Among 13 crystals that contain aluminium, we looked for a crystal with a formation energy of −0.8537 eV/atom, within 0.1000 eV/atom. Each candidate was calculated separately with MACE-MPA-0 in MACE.

For each candidate, the mean nearest-neighbour distance was available from previous calculations. These values are listed here.

| candidate | mean nearest-neighbour distance (Å) |
|---|---|
| MgZrAl2O6 (P4/mmm) | 1.9686 |
| Zr2TaAlW4 (P4/mmm) | 2.8270 |
| AlCdNi6C2 (P4/mmm) | 2.0539 |
| Mg2AlIn3O8 (R-3m) | 2.0266 |
| AlGaFe2Co4 (P4/nmm) | 2.4792 |
| Al4SiSnO10 (Amm2) | 1.8400 |
| Zr2Al (P6_3/mmc) | 2.8684 |
| Al5Sb2As3 (R3m) | 2.5107 |
| NbAl2Ni (I-4m2) | 2.6730 |
| Al3Ga2AsN4 (R3m) | 1.9934 |
| GaAlP2 (P-4m2) | 2.3813 |
| LaSc2AlO6 (Pmn2_1) | 1.9595 |
| AlW7 (Cmmm) | 2.7115 |

Previous results for crystals that contain aluminium pointed to a higher formation energy in those with a larger mean nearest-neighbour distance, and this served as the guide for the search. The first candidate was NbAl2Ni, whose formation energy came out at −0.3017 eV/atom. Since the value was too high, the next candidate had a smaller mean nearest-neighbour distance. This was Al5Sb2As3, with a mean nearest-neighbour distance of 2.5107 Å, and it gave −0.3249 eV/atom. Because the last result was too high, GaAlP2, with a smaller mean nearest-neighbour distance of 2.3813 Å, was calculated next and gave −0.5295 eV/atom. The last two results, joined by a straight line, suggested a mean nearest-neighbour distance of about 2.1763 Å. The next run was therefore for AlCdNi6C2, at 2.0539 Å, and gave −0.1142 eV/atom. With AlCdNi6C2, the result moved away from the target although the rule of thumb suggested otherwise, so the mean nearest-neighbour distance was not the only factor at work. The search continued. Since the value was too high, the next candidate had a smaller mean nearest-neighbour distance. This was Al4SiSnO10, with a mean nearest-neighbour distance of 1.8400 Å, and it gave −2.7885 eV/atom. A linear estimate based on the last two results gave a mean nearest-neighbour distance of about 1.9948 Å. Al3Ga2AsN4, with 1.9934 Å, came nearest of the candidates left and gave −0.8225 eV/atom. This was the crystal in question, found after six runs.